Finding the biaxial strain in the (001) plane at which InBN2 (P-4m2) has a desired volume per atom

Calculations with PET-OMAD-S in UPET were used to locate the biaxial strain in the (001) plane at which the volume per atom of InBN2 (P-4m2) came to 9.80 Å³, within 0.01 Å³. Only the settings -1, -0.5, 0, +0.5 and +1 % were available for the calculations.

The starting point was 0 %, with a result of 9.93 Å³. The next step followed from the fact that stretching a crystal usually gives it more volume. Given that the value so far was too high, −0.5 % was evaluated and produced 9.86 Å³. A linear estimate from the last two runs placed the target near −0.93 %. The run at −1 %, the closest available setting, yielded 9.80 Å³. This met the target of 9.80 Å³ within the tolerance, completing the search after three runs.